### Screening crystals that contain cobalt by formation energy

Among 11 crystals that contain cobalt, which one has a formation energy of −0.377 eV/atom (within 0.020 eV/atom)? We compute candidates singly with SevenNet-l3i5 in SevenNet. Earlier calculations give the mean nearest-neighbour distance of each candidate, as the following table lists.

```
candidate,structure,mean nearest-neighbour distance (Å)
VCo2Si,Heusler,2.4574
Al6CoCu2Ag,P3m1,2.4526
CdCoSi2As2,R3m,2.4452
CoNiSiGe,P2_1,2.3624
InCoAu2Sn,P3m1,2.7460
Fe2CoNi,I4/mmm,2.4482
Ta3Co3Si2Ge,P-6,2.4482
MnCoB2,Pmn2_1,1.9694
CoPt2Si6,Immm,2.3468
CoCu3Ag,Imm2,2.5130
GaCo2As,P2_1,2.3502
```

We let earlier results guide the choice: for crystals that contain cobalt, the formation energy is mostly higher where the mean nearest-neighbour distance is larger. The first candidate is CoPt2Si6, and its formation energy comes out as −0.475 eV/atom. Since the value is too low, we choose CdCoSi2As2, with a larger mean nearest-neighbour distance of 2.4452 Å, and obtain −0.083 eV/atom. A linear estimate from the last two results suggests a mean nearest-neighbour distance of roughly 2.3714 Å. The closest remaining candidate is CoNiSiGe (2.3624 Å), which yields −0.378 eV/atom. That matches the target −0.377 eV/atom within the tolerance, and the search stops at this crystal after three runs.